The aim was to find which of 9 crystals of space group P-31m had a formation energy of -3.383 eV/atom, within 0.070 eV/atom. The formation energy was calculated for one candidate at a time with vdW-DF-cx in SIESTA.

The mean atomic mass of each candidate was already known and is listed below.

| candidate | mean atomic mass (u) |
|---|---|
| VMoBr6 | 78.3 |
| ScVBr6 | 71.9 |
| ScVF6 | 26.2 |
| VMoCl6 | 44.9 |
| ScVI6 | 107.2 |
| InGeTe3 | 114.0 |
| ScVCl6 | 38.6 |
| InSiTe3 | 105.1 |
| Zr10AlSnPb6 | 127.8 |

Among crystals of space group P-31m, a higher mean atomic mass had mostly gone with a higher formation energy in earlier results. The search used this as a guide, within crystals of space group P-31m only.

1. The search began with Zr10AlSnPb6, which gave -0.407 eV/atom.
2. Above target, so the search moved to a lower mean atomic mass: ScVF6 (26.2 u) gave -3.335 eV/atom.

With this result inside the tolerance, the crystal was identified and no further candidates were examined. The search used two runs.